The question was at which biaxial strain in the (001) plane the minimum direct gap of Si2GeN4 (Cc) reaches 5.342 eV, to within 0.007 eV. I've tried to answer it with GLLB-SC calculations in GPAW. The crystal structures themselves come from an earlier relaxation with PBE. The set-up only allows runs at -3, -2, -1 and 0 %, so I can't check any intermediate values.

The first run, at −2 %, gave 5.323 eV. This falls short of the target. With only one point it is unclear in which direction to move, so the next run was at 0 %, which gave 5.137 eV. Since the last step took the value further from the target, I switched to −3 %, on the other side, which gave 5.340 eV. That falls within the tolerance, so no further runs were needed.